Search for the biaxial strain in its plane that sets the effective hole mass of In2BrCl (single layer)

The aim is to find the biaxial strain in its plane at which In2BrCl (single layer) has an effective hole mass of 0.618 mₑ, within 0.006 mₑ. The effective hole mass is calculated with WC in FLEUR. Before these calculations, all structures had been relaxed with r2SCAN. The available settings are limited to 0, +1, +2 and +3 %.

At 0 %, the first run yields 0.725 mₑ. The value from the first run, at the end of the range, is too high. The search therefore continues on the one remaining side with +1 %, which yields 0.663 mₑ. A straight line through the last two runs reaches the target at about +1.7 %. The nearest available setting is +2 %, which gives 0.621 mₑ. The target value 0.618 mₑ is reached within the tolerance, which ends the search.